I want to know at which biaxial strain in the (0001) plane the band gap of Mo2Se3S (P3m1) comes to 1.132 eV, within 0.005 eV. To find out, I run HSE06@PBE calculations in GPAW. The crystal structures used here had already been relaxed with PBE+D3(BJ). I can only run the calculation at the following settings: -1.5, -0.75, 0, +0.75 and +1.5 %.

The first run, at -1.5 %, gives 1.144 eV.

At the extreme setting I started from, the result was too high. With just one direction left open, -0.75 % is next, and it gives 1.121 eV. The search ends without a match. -1.5 % and -0.75 % are neighbouring settings whose results bracket 1.132 eV, yet both miss the tolerance. I report -0.75 % as the closest, at 1.121 eV, and a linear interpolation puts the target near -1.11 %.